Our aim was to find a candidate among 9 crystals that contain nickel with a Fermi velocity within 0.200 ×10⁵ m/s of 2.982 ×10⁵ m/s. The calculations were done one crystal at a time in VASP 6.6.1 with BEEF-vdW.

Here are the mean nearest-neighbour distances of all the candidates, as found in earlier calculations.

```
candidate,structure,mean nearest-neighbour distance (Å)
NiPtMo2,Pmm2,2.70
Ni2Pt,CdI2 type,2.54
CoNi,WC type,2.50
NiSi,rock salt,2.38
TiNi3,Cu3Au type,2.56
NiSi,P6_3/mmc,2.26
NiN,zinc blende,1.89
NiAu,CsCl type,2.67
CoNi2,CdI2 type,2.49
```

Earlier results for crystals that contain nickel show that those with a larger mean nearest-neighbour distance mostly have a lower Fermi velocity. We used this to guide which candidate to try.

First we calculated NiAu: 2.067 ×10⁵ m/s.

This is lower than we want, so we went to Ni2Pt, whose mean nearest-neighbour distance of 2.54 Å is smaller. We get 2.772 ×10⁵ m/s.

A linear estimate based on the last two results gives a mean nearest-neighbour distance of about 2.50 Å. Of the remaining crystals, CoNi is closest at 2.50 Å, and its result is 3.012 ×10⁵ m/s.

This matches 2.982 ×10⁵ m/s within the tolerance, so the search is over.